Problem: find the strain along [010] under uniaxial stress for which the calculated mean nearest-neighbour distance of Fe7Co (P2/m) lies within 0.0020 Å of 2.4099 Å. Method: PBEsol, in VASP 6.6.1. Only the following settings are available for runs: -3, -2, -1 and 0 %.

The first run, at 0 %, gives 2.4171 Å. Because stretching a crystal usually moves its atoms apart, a result that is too high points toward −1 %. Running at −1 %, we obtain 2.4051 Å. No setting meets the target of 2.4099 Å. Its value lies between the results for the neighbouring settings −1 % and 0 %, but both miss the tolerance. The nearer one is −1 %, which gives 2.4051 Å. Interpolating linearly between them, the target would be reached at about −0.6 %.